The maximum zone-centre phonon frequency without LO shift of TiO2 (I4_1/amd) is to reach 547.59 cm⁻¹ within 4.00 cm⁻¹. The biaxial strain in the (001) plane needed is found by calculations with PBE in Quantum ESPRESSO 7.5. Only the settings -1.2, 0, +1.2 and +2.4 % are available for runs.

First run at 0 % gives 600.24 cm⁻¹. Too high. One run does not show which way to go, so a second run at -1.2 %: 625.60 cm⁻¹.

A straight line through the last two results points to about +2.5 %. The nearest setting, +2.4 %, gives 550.32 cm⁻¹. Done: +2.4 %, 550.32 cm⁻¹, after three runs.